Finding the pressure that gives TiCu3O4 (P2/m) a chosen lattice parameter a

Using MACE-MPA-0 in MACE 0.3.16, we vary the pressure for TiCu3O4 (P2/m) until its lattice parameter a comes to 5.4659 Å, within 0.0100 Å. Runs are possible only at the following settings: 0, 1.5, 3 and 4.5 GPa.

The search begins with a run at 0 GPa, which gives 5.6533 Å. Because pressure usually shortens the lattice parameters, a value that is too high calls for 3 GPa next. This run gives 5.5268 Å. A straight line through the two latest results hits the target at about 4.4 GPa. The closest setting is 4.5 GPa, with a result of 5.4596 Å. This meets the target of 5.4659 Å within the tolerance, so no further runs are needed. In total the search took three runs.